We have 11 crystals that contain mercury and want one whose minimum direct gap is 3.13 eV, plus or minus 0.09 eV. One candidate at a time, we calculate it with GLLB-SC in GPAW. One thing to keep in mind: the structures were relaxed beforehand with a different method, PBEsol. For each candidate the mean atomic mass is already available, as listed below.

| candidate | structure | mean atomic mass (u) |
|---|---|---|
| CdHg2Te3 | C2 | 149.4 |
| MgCd2HgTe4 | Cm | 120.0 |
| HgF2 | fluorite | 79.5 |
| Hg6Si2O7 | C2/m | 91.4 |
| BaHgO2 | R-3m | 92.5 |
| ZnCdHgTe3 | Imm2 | 126.9 |
| CdHgS2 | P6_3mc | 94.3 |
| Zn5HgTe5S | Cm | 99.8 |
| Mg2Zn3HgTe6 | P3m1 | 100.9 |
| Cd2HgS3 | P3m1 | 86.9 |
| ZnHgSeS | R3m | 94.3 |

Earlier results for crystals that contain mercury show that those with a higher mean atomic mass mostly have a smaller minimum direct gap. That gives us a way to choose the next candidate.

Let's begin with CdHgS2. Its minimum direct gap is 0.99 eV. Since that's too low, we look for a lower mean atomic mass. For HgF2 the mean atomic mass is 79.5 u, and the result is 3.12 eV. That meets the target of 3.13 eV within the tolerance, so this crystal is the answer. The search took two runs.